## Tuning the minimum optical phonon frequency of AlInP2 (P3m1) by biaxial strain in the (11-20) plane

To find out which biaxial strain in the (11-20) plane brought the minimum optical phonon frequency of AlInP2 (P3m1) to 76.57 cm⁻¹ (within 0.50 cm⁻¹), I did a series of calculations in VASP with PBEsol. The calculations could only be run at -2, -1, 0, +1 and +2 %.

The first run, at 0 %, gave 71.94 cm⁻¹. The value was below the target, but a single run gave no direction, so I tried +2 % as well. That gave 76.28 cm⁻¹. That matched the target of 76.57 cm⁻¹ within the tolerance, so I stopped.